You wanted to know which of the 12 crystals of space group R-3m that contain nitrogen has a Young's modulus of 371.23 GPa, within 10.00 GPa. Since the Young's modulus has to be calculated for one candidate at a time, I ran them one after another with PET-OMat-S in UPET.

For each candidate, the volume per atom is known from earlier calculations. Here they are:

\begin{tabular}{lr}
\hline
candidate & volume per atom (Å³) \\
\hline
Hf3Si3N8 & 10.974 \\
In2TeN & 20.950 \\
Ti2PN & 12.448 \\
Hf3RuN4 & 11.102 \\
TaWN & 12.828 \\
Hf3V2CN4 & 10.676 \\
Sc6InN7 & 11.742 \\
HfTa2Nb2N5 & 11.080 \\
ZrTi4N5 & 10.118 \\
GaAlN2 & 9.074 \\
Y2ScAlN4 & 12.335 \\
Li4NCl & 12.684 \\
\hline
\end{tabular}

The choice was guided by earlier results for crystals of space group R-3m that contain nitrogen, where those with a larger volume per atom mostly have a lower Young's modulus.

The search began with Li4NCl, at 71.63 GPa. Being too low, the result pointed to a crystal with a smaller volume per atom. That was GaAlN2, at 9.074 Å³, with a result of 375.07 GPa. That matches 371.23 GPa, so this crystal is the one the search was after.